To find the share of Ni replaced by Co that gives VNi4Mo (C2/m) a density of states near the Fermi level of 1.19 states/eV per atom (within 0.03 states/eV per atom), we ran a series of PBE calculations in VASP. For this question, the choice is limited to 0, 25, 50, 75 and 100 %, since those are the only settings at which runs are possible.

Starting at 0 %, we obtain 0.81 states/eV per atom. We began at the edge of the range of settings, and the value fell short. The search can only continue on the remaining side, and the next candidate is 25 %, giving 0.99 states/eV per atom. Drawing a straight line through the last two results, the target falls at about 53 %. The nearest setting we can use is 50 %. It gives 1.18 states/eV per atom. This is acceptably close to the target of 1.19 states/eV per atom, so the search is complete.